Candidate search for a given shear modulus among crystals that contain tantalum

Among 10 crystals that contain tantalum, one with a shear modulus of 80 GPa ± 3 GPa is sought. Each candidate is calculated in turn, using PET-MAD-S 1.6 in UPET. Previously calculated formation energies of the candidates are as follows.

| candidate | structure | formation energy (eV/atom) |
|---|---|---|
| TaSiC2 | R3m | -0.0551 |
| TiTaSi2 | Pmmm | -0.3666 |
| ZrTa4C5 | C2/m | -0.8064 |
| Ta4CN2 | I4/mmm | -0.9187 |
| ZrTa2NbSi2 | Fmm2 | -0.6611 |
| SrTa3C6 | R3m | -0.0235 |
| TaVGe | P3m1 | 0.0722 |
| Ti2TaMo3 | P4/mmm | -0.1122 |
| Ti4Ta2WMoSi8 | Amm2 | -0.3296 |
| TaSi2Ge2PbC2 | P2 | 0.4572 |

For crystals that contain tantalum, earlier results indicate that shear moduli mostly fall as formation energies rise. Candidates are chosen accordingly.

1. The search begins with Ti2TaMo3, which gives 37 GPa.
2. The value is too low. ZrTa4C5, with a lower formation energy of -0.8064 eV/atom, comes next and gives 148 GPa.
3. The last two results, joined by a straight line, place the target near a formation energy of -0.3811 eV/atom. TiTaSi2, with -0.3666 eV/atom, is closest of those left. Result: 72 GPa.
4. Below target. ZrTa2NbSi2, whose formation energy is lower at -0.6611 eV/atom, gives 102 GPa.

The search ended without a match. The results so far and the search rule place the wanted formation energy between -0.6611 eV/atom and -0.3666 eV/atom. No untried candidate falls in that range. The closest result was for TiTaSi2, at 72 GPa.